The band gap of GeSe (Pnma) should reach 0.870 eV, within 0.020 eV. The number of layers needed for this is found from rev-vdW-DF2 calculations in VASP. Calculations are available only at the following settings: 1, 2, 3 and 4 layers.

Starting at 4 layers, the value comes out as 0.803 eV. Since the first run sat at the edge of the available settings and fell short, the next run uses 2 layers from the remaining side. The result is 0.969 eV. Between 2 layers and 4 layers the target is crossed, so 3 layers is tried next, with a result of 0.874 eV. That meets the target: at 3 layers the value is 0.874 eV, after three runs.

The runs appear in the table below in the order in which they were carried out.

| layers | band gap (eV) |
|---|---|
| 4 | 0.803 |
| 2 | 0.969 |
| 3 | 0.874 |